The question addressed was at which strain along [0001] under uniaxial stress the uniaxial stress of CdSe (wurtzite) attains -0.644 GPa, within 0.100 GPa. It was answered by bond-order calculations performed with LAMMPS. No runs can be carried out except at -2, -1, +1 and +2 %.

At +2 %, a value of 1.417 GPa was obtained in the first run.

So far the result is too high. It is known that more stretching needs more tensile stress. Accordingly, -1 % is chosen as the next setting, and -0.593 GPa is obtained.

The tolerance is met, and the search is concluded with two runs in total.